Finding the share of Hf replaced by Zr that gives HfRe2 (P6_3/mmc) the volume per atom I want

Which share of Hf replaced by Zr brings the volume per atom of HfRe2 (P6_3/mmc) to 16.999 Å³, within 0.009 Å³, can be answered with PBEsol calculations in GPAW 26.7.0, and that is what was done here. We can run the calculation at 0, 25, 50, 75 and 100 % and at no other setting.

Starting at 25 %, the calculation yields 16.910 Å³.

The result lies below the target, and a second run at 0 % is needed to see which way the value moves. It comes out at 16.863 Å³.

From a straight line through the last two runs, the target should be met at around 72 %. The closest setting is 75 %, and it gives 17.004 Å³.

That is within the tolerance of the target, so the search stops here.